## Finding the biaxial strain in the (001) plane that brings Ta2O5 (Cmmm) to a chosen band gap

To find where the band gap of Ta2O5 (Cmmm) comes to 3.899 eV, within 0.006 eV, we vary the biaxial strain in the (001) plane and calculate each setting with HSE06@PBE in GPAW. All calculations start from crystal structures that PBE has already relaxed. We can compute the crystal only at -3, -1.5, 0, +1.5 and +3 %.

A first calculation at -3 % yields 3.984 eV.

No setting lies past the first one, and that first run gives a value that is too high. The search therefore turns to the remaining side and tries 0 %, which produces 3.940 eV.

A straight line through the last two runs reaches the target at about +2.8 %. The nearest available setting is +3 %, and it gives 3.885 eV.

With 0 % and +3 % on either side of the target, we choose +1.5 % between them and obtain 3.915 eV.

No setting meets the target. The neighbours +1.5 % and +3 % bracket 3.899 eV, but both miss it by more than the tolerance allows. Of the two, +3 % comes closest with 3.885 eV, and a straight line between them crosses the target near +2.3 %.